## Finding the right pressure for the change in volume per atom of AlGaCoPd (P4mm)

Our aim was to tune the pressure until the change in volume per atom of AlGaCoPd (P4mm) came within 0.10 % of -2.04 %. All runs were done in VASP 6.6.1 with PBEsol. The calculations could be done at 2, 4, 6 and 8 GPa only.

At 8 GPa, the result is -3.96 %. The value from the first run, at the extreme setting, was too low. With only one direction left to go, we moved on to 4 GPa. This run gave -2.09 %. This meets the target of -2.04 % within the tolerance, which ends the search.